The question here is at which thickness of a film with (0001) faces the density of states near the Fermi level of Co (hcp) reaches 1.137 states/eV per atom, within 0.020 states/eV per atom. We'll answer it with PBE calculations in FLEUR. All structures had already been relaxed with PBEsol before these calculations. The runs are limited to 5.9, 9.9, 13.9 and 17.8 Å, with nothing in between.

Our first run is at 17.8 Å, and it comes out at 0.834 states/eV per atom. Here the first run already used the outermost setting and landed too low. With only one side left to try, we take 13.9 Å, and the result is 0.840 states/eV per atom.

The last step went the right way but not far enough, so we go further, to 9.9 Å. That gives 0.937 states/eV per atom. That moved us toward the target but not all the way, so we push on to 5.9 Å. It gives 1.139 states/eV per atom. This is close enough to 1.137 states/eV per atom, within the tolerance, so the search is done after four runs.